Using VASP 6.6.1 with PBEsol, runs for ScGa2InO6 (P-3m1) at different values of biaxial strain in the (10-10) plane are made until the maximum zone-centre phonon frequency without LO shift comes within 3 cm⁻¹ of 689 cm⁻¹. Only -3, -2, -1 and 0 % are available as settings for the runs.

Run 1, at 0 %, comes out at 664 cm⁻¹.

With the starting run at the edge of the range and its value too low, all remaining candidates lie on one side. Result for -1 %: 681 cm⁻¹.

That step went the right way but not far enough, so the next run goes further, to -2 %. It gives 698 cm⁻¹.

Neither -2 % nor -1 % comes within tolerance of the target, although the two neighbours bracket 689 cm⁻¹. Of the two, -1 % is closer, at 681 cm⁻¹. By linear interpolation the target would sit at about -1.5 %.

For reference, here are the runs above in the sequence they were carried out.

```
strain (%)  max. phonon at Γ, no LO shift (cm⁻¹)
0                                            664
-1                                           681
-2                                           698
```